Calculations with r2SCAN in VASP 6.6.1 search 14 crystals that contain scandium for a volume per atom of 14.59 Å³, within 0.60 Å³, one candidate at a time.

Each candidate's mean atomic mass is known in advance, as the following table shows.

```
candidate              mean atomic mass (u)
YSc2BN4 (Pmmm)                         30.7
ScAl2GaN4 (Cm)                         28.1
Sc2AlGa2N5 (R3m)                       32.6
Sc2AlGaO6 (R3)                         28.3
YScN2 (P-3m1)                          40.5
ScCu2IN2 (P-6m2)                       54.5
ScHf2Nb (Pmm2)                        123.7
Ba2ScHfO6 (Fm-3m)                      59.4
ScNi (CsCl type)                       51.8
ScPdSn (half-Heusler)                  90.0
Y3Sc4N7 (Cm)                           38.9
Sc2CdTe4 (I-4)                        101.8
Y3Sc3FeSb2 (Amm2)                      77.9
Y3Sc2GaN6 (P2/m)                       42.5
```

Among crystals that contain scandium, a higher mean atomic mass mostly goes with a larger volume per atom, as earlier results show. The search uses this to pick candidates. A calculation for ScHf2Nb, the first candidate, yields 21.52 Å³. To bring the result down, the next candidate is ScPdSn, whose mean atomic mass of 90.0 u is lower. It gives 21.63 Å³. The result for ScPdSn moves away from the target, against the rule of thumb, so the mean atomic mass is not all that matters. The search goes on. Since the value is too high, the search moves to Ba2ScHfO6, whose mean atomic mass is lower at 59.4 u. Its result is 14.60 Å³. This crystal fits the target of 14.59 Å³, and the search concludes after three runs in total.